The aim is to find the shear strain between [001] and [100] at which In6As5P (Pm) has a minimum direct gap of 0.581 eV, to within 0.005 eV. Each run uses LAK in VASP. The geometries come from an earlier relaxation with r2SCAN. Results can be obtained at 0, +1.5, +3 and +4.5 %, but not at intermediate settings.

Run one is made at 0 % and gives 0.684 eV. A value too high at the extreme setting leaves settings on one side only. Of these, +1.5 % comes next. Its result is 0.659 eV. Since the last change fell short of the target, the search goes further, to +3 %. It yields 0.620 eV. By a linear estimate from the two most recent runs, the target lies at about +4.5 %. At +4.5 %, the nearest available setting, the result is 0.579 eV. The target was 0.581 eV. This result is within the tolerance, so no further run is needed.

Below, the same runs appear in tabular form, earliest first.

| strain (%) | minimum direct gap (eV) |
|---|---|
| 0 | 0.684 |
| 1.5 | 0.659 |
| 3 | 0.620 |
| 4.5 | 0.579 |